A target formation energy among crystals of space group P1

The question here is which of 14 crystals of space group P1 has a formation energy of -1.94 eV/atom, within 0.10 eV/atom. The formation energy is calculated with PBEsol in VASP 6.6.1, one candidate at a time. The following table lists the known mean atomic mass of each candidate.

| candidate | mean atomic mass (u) |
|---|---|
| ZnAl6In3 | 57.2 |
| Zr3WO8 | 48.8 |
| CdSiGeSnO7 | 40.3 |
| YSc2In2N5 | 47.8 |
| Al2GaInN4 | 36.8 |
| ZrHf2Si3O12 | 40.2 |
| MgZnCd2Te2S2 | 79.2 |
| Li6Sb2SeS5 | 37.5 |
| HfMn3Fe3Si5Ge | 55.7 |
| AlGaIn4P6 | 61.8 |
| Mg4SiGe3N8 | 28.5 |
| YSc2AlN4 | 32.7 |
| YScSiGeO7 | 31.5 |
| MgAg2SiS4 | 49.5 |

In earlier results for crystals of space group P1, the formation energy was mostly higher when the mean atomic mass was higher. The next candidate is chosen with this in mind. The search begins with ZrHf2Si3O12, and the result is -3.09 eV/atom. Since the value falls short of the target, HfMn3Fe3Si5Ge was taken next because of its higher mean atomic mass of 55.7 u. The result is -0.54 eV/atom. From a linear estimate based on the last two results, the target should lie at a mean atomic mass of roughly 47.2 u. We take YSc2In2N5, whose mean atomic mass of 47.8 u is nearest, and get -1.11 eV/atom. Since the result exceeds the target, the next choice is CdSiGeSnO7, whose mean atomic mass of 40.3 u is lower. It yields -1.95 eV/atom. This is the crystal we were looking for, and the search ends here.